The question was which of 9 crystals of three elements would reach an effective electron mass of 0.43 mₑ, to within 0.02 mₑ. To answer it, the effective electron mass was calculated for one candidate after another with WC, using SIESTA. Earlier calculations had given the band gap for each candidate, as shown in the following table.

```
candidate  structure  band gap (eV)
Al3InP4          R3m           1.06
LaTaO4          Cmmm           2.23
Mg8SiGe3       Pm-3m           0.35
ZnSiN2        Pna2_1           3.59
Hf3Ge3N8          Pm           1.31
Mg5SeS4           Cm           2.85
ScInN2          R-3m           1.84
Al3GaSe6          R3           0.60
NbAlO4          P2/c           3.11
```

Among crystals of three elements, a larger band gap had mostly come with a larger effective electron mass in earlier results, so this trend was followed when picking candidates. I started with Mg8SiGe3, which gave 0.23 mₑ. Since the result was below the target, I moved to a larger band gap and took Al3InP4 (1.06 eV). This gave 0.33 mₑ. The last two results, joined by a straight line, pointed to a band gap of about 1.77 eV. The next candidate was therefore ScInN2, with 1.84 eV, and it gave 0.66 mₑ. A linear estimate from the last two results placed the target at a band gap of about 1.30 eV. The nearest candidate left was Hf3Ge3N8 (1.31 eV), which gave 0.44 mₑ. This matched the target of 0.43 mₑ, and the search was stopped.